To find out at which biaxial strain in the (001) plane the minimum direct gap of SiO2 (P4_12_12) equals 7.27 eV to within 0.01 eV, a series of HSE06@PBE calculations was run in GPAW. All calculations were done on structures that had previously been relaxed with PBE. Only the settings -1.2, 0, +1.2 and +2.4 % were available for the runs.

A first run was made at 0 % and gave 7.33 eV. As the value so far is too high and one run gives no direction, a second calculation at +1.2 % was carried out, with the result 7.26 eV. This is close enough to the target of 7.27 eV, so the search ended after two runs. Interpolation between the runs places exactly 7.27 eV at roughly +1.03 %.